### Minimum optical phonon frequency of SiSn (wurtzite) as a function of pressure

The aim is to find the pressure at which the minimum optical phonon frequency of SiSn (wurtzite) reaches 43.64 cm⁻¹, within 0.40 cm⁻¹. This is determined by calculations with PBEsol in VASP. The admissible settings for a run are limited to 0, 1, 2 and 4 GPa.

The first run, at 2 GPa, gives 39.49 cm⁻¹.

With the value too low and the trend unknown, the next run is placed at 4 GPa, giving 35.55 cm⁻¹.

Drawing a straight line through the two latest results gives about -0.1 GPa for the target. The run is made at 0 GPa, the nearest available setting, and yields 43.69 cm⁻¹.

As this is within the tolerance of the target value, no further runs were made. The search required three runs.

In order of execution, the runs were as follows.

```
pressure (GPa),min. optical phonon at Γ (cm⁻¹)
2,39.49
4,35.55
0,43.69
```